**Finding the biaxial strain in the (0001) plane that gives CdZnS2 (P3m1) a chosen strain normal to the plane**

Our question is at what biaxial strain in the (0001) plane the strain normal to the plane of CdZnS2 (P3m1) reaches 1.698 %, allowing a tolerance of 0.200 %. To answer it, we run calculations with AM05 in Quantum ESPRESSO 7.5. Only -2.4, -1.2, +1.2 and +2.4 % are available as settings for the runs, and any answer must be chosen from among them.

The first run is made at +1.2 % and gives a value of -0.793 %. With a value that is too low, we can use what physics tells us to pick the next setting. In this case a crystal that is stretched in a plane usually gets thinner across it, which points toward -2.4 %, and that setting gives 1.670 %. That result is close enough to the target, 1.698 %, and the search ends after two runs.